**A crystal with a set maximum atomic spin moment, chosen from crystals that contain selenium**

One candidate at a time, PBE calculations in the unnamed code give the maximum atomic spin moment of 11 crystals that contain selenium, with the aim of reaching 4.17 μB within 0.10 μB. For each candidate, the mean nearest-neighbour distance is already known from earlier calculations and is given below.

\begin{tabular}{lr}
\hline
candidate & mean nearest-neighbour distance (Å) \\
\hline
CaFe2Se4 (spinel) & 2.514 \\
DyTlTeSe (R3m) & 3.080 \\
VSeO5 (Pnma) & 1.686 \\
MnSe (rock salt) & 2.699 \\
CaNi2Se4 (spinel) & 2.532 \\
TaVSe5 (Pm) & 2.463 \\
FeCuIr4Se8 (F-43m) & 2.465 \\
CuSeO4 (Cmcm) & 1.722 \\
NiCu2Se3 (P-6m2) & 2.364 \\
FeHSe2 (P-1) & 2.078 \\
MgMnSe2 (R3m) & 2.558 \\
\hline
\end{tabular}

Since earlier results for crystals that contain selenium show a larger mean nearest-neighbour distance mostly going with a larger maximum atomic spin moment, the mean nearest-neighbour distance is used to guide the choice.

Starting with DyTlTeSe, the calculation gives 4.72 μB. The result lies above the target. The next candidate therefore has a smaller mean nearest-neighbour distance: MgMnSe2, at 2.558 Å, which gives 4.24 μB. MgMnSe2 meets the target with 4.24 μB, after two runs.